# Finding the share of S replaced by Te that gives W2MoSe3S3 (single layer) the desired mean nearest-neighbour distance

The aim here is to find the share of S replaced by Te at which the mean nearest-neighbour distance of W2MoSe3S3 (single layer) reaches 2.525 Å within 0.008 Å, using Stillinger-Weber calculations in LAMMPS. Runs are available at 0, 33.3, 66.7 and 100 % and at no other settings, which means the setting in question can only be one of these.

The first run, at 33.3 %, gives 2.476 Å. As the result is too low and the direction of change is not yet known, the next run is placed at 0 %, which yields 2.428 Å. A straight line through the last two runs reaches the target at about 67 %, so the nearest available setting, 66.7 %, is taken next and gives 2.528 Å. The result is within the tolerance of the target, which concludes the search.